The target is a density of 6.3 g/cm³, within 0.1 g/cm³, among 11 crystals that contain germanium. We evaluate the candidates singly with rev-vdW-DF2 in CP2K.

Each candidate comes with a known mean atomic mass, listed below.

\begin{tabular}{lrr}
\hline
candidate & structure & mean atomic mass (u) \\
\hline
Ge7Pb3 & R3m & 113 \\
SiGe3 & P3m1 & 61 \\
Pd2Ge & P6\_3/mmc & 95 \\
Sc2Ge2Te5 & R3m & 97 \\
GeSnSe2 & Pmn2\_1 & 87 \\
LaRhGe3 & I4mm & 92 \\
MoGeS4 & Imma & 49 \\
GeSn6C5 & P3m1 & 70 \\
Si7GeSn2 & R3m & 51 \\
ZrHfTi2Ge4 & Pmm2 & 82 \\
Ge3PbC4 & P3m1 & 59 \\
\hline
\end{tabular}

The choice follows a trend in earlier results for crystals that contain germanium: a higher mean atomic mass usually comes with a higher density. Sc2Ge2Te5 comes first and gives 5.4 g/cm³. The value falls short, so we move to Ge7Pb3, with a higher mean atomic mass of 113 u. It returns 6.3 g/cm³. With this result the search finds its crystal and stops after two runs.